**Search over biaxial strain in the (001) plane for a set in-plane stress in Zn3Hg2Te4Se (Imm2)**

This entry looks for the biaxial strain in the (001) plane at which Zn3Hg2Te4Se (Imm2) has an in-plane stress of 0.8 GPa, within 0.2 GPa. The runs use Stillinger-Weber in LAMMPS 22 Jul 2025. The choice of setting is limited to -3, -1.5, +1.5 and +3 %.

The first calculation is done at −3 %. It gives −1.8 GPa. A value that is too low calls for a change of setting. It is known that more stretching needs more tensile stress. This points to −1.5 %. With −1.5 %, the value is −0.9 GPa. A linear estimate from the last two runs puts the target near +1.3 %. The run is made at +1.5 %, the closest available setting. The result is 0.9 GPa. This lies close enough to the target of 0.8 GPa. The search stops after three runs.